The task is to find, among 14 crystals that contain magnesium, one with a formation energy of −1.958 eV/atom within 0.070 eV/atom. Candidates are calculated one after another using rev-vdW-DF2 in VASP. The following table gives the known mean atomic mass for each candidate.

| candidate | structure | mean atomic mass (u) |
|---|---|---|
| MgSnO2 | Pmm2 | 43.75 |
| MgReAs2 | R3m | 90.09 |
| MgPbF4 | Pmn2_1 | 51.25 |
| Mg2Ge2Te3Se3 | Cm | 81.36 |
| MgSn7O8 | R3m | 61.45 |
| MgGeO2 | Cmc2_1 | 32.23 |
| Mg2Hg2Te2SeS | P4mm | 102.00 |
| Mg2CdGeO4 | P4mm | 37.21 |
| MgSn2Se3 | P4/nmm | 83.11 |
| MgGe2SnS5 | P3m1 | 49.84 |
| MgCuO2 | P4/nmm | 29.96 |
| Mg3Bi2S2Cl8 | C2/m | 55.91 |
| MgGeTe3 | Pm | 95.95 |
| Mg2ZnSnO5 | P3m1 | 34.74 |

Among crystals that contain magnesium, a higher mean atomic mass has mostly gone with a higher formation energy in earlier results. This helps us decide which candidate to try.

1. For MgSn2Se3, the first candidate, the calculated formation energy is −0.508 eV/atom.
2. Since the value is too high, we try MgSnO2, whose mean atomic mass is lower at 43.75 u. The result is −1.936 eV/atom.

As this falls within the tolerance, the search ends with this crystal, after two runs in total.